Search over biaxial strain in the (110) plane for a target mean nearest-neighbour distance of Ti2N (rutile)

Calculations with PBEsol in VASP 6.6.1 were used to find the biaxial strain in the (110) plane giving Ti2N (rutile) a mean nearest-neighbour distance of 2.041 Å, within 0.001 Å. Runs were possible only at the following settings: -1.2, 0, +1.2 and +2.4 %.

A first run at 0 % gave 2.059 Å. So far the value had been too high. It is known that stretching a crystal usually moves its atoms apart. On that basis -1.2 % was chosen next, and it gave 2.041 Å. That met the target of 2.041 Å within the tolerance, so the search stopped.